Finding the pressure at which InSe (R3m) has the desired lattice parameter c

To find the pressure at which InSe (R3m) has a lattice parameter c of 24.753 Å (within 0.200 Å), I ran rev-vdW-DF2 calculations in Quantum ESPRESSO 7.5. We can run the calculations at 0, 2, 4 and 6 GPa and at no other setting.

The first run, at 4 GPa, gives 23.929 Å. So far the value is too low. The next setting follows from the fact that pressure usually shortens the lattice parameters, which points to 0 GPa. Its result is 25.166 Å. A linear estimate from the last two points puts the target near 1.3 GPa. The closest setting that can be run is 2 GPa, and it gives 24.346 Å. Neither 0 GPa nor 2 GPa gets within the tolerance of the target value 24.753 Å, although the target lies between their results and no setting lies between them. 2 GPa is nearer, at 24.346 Å. Linear interpolation between the two gives about 1.0 GPa.